The task is to find the biaxial strain in the (001) plane at which the volume per atom of LiScCoH5 (P4/nmm) reaches 8.344 Å³, within 0.040 Å³. Calculations with PBE in GPAW answer it. Settings are fixed in advance. They are -3, -1.5, 0, +1.5 and +3 %, and runs are possible at these only.

The opening run uses +3 %. It yields 8.774 Å³. The value so far is too high. It is known that stretching a crystal usually gives it more volume. The next setting is therefore 0 %. It gives 8.371 Å³. This is within the tolerance. The search ends.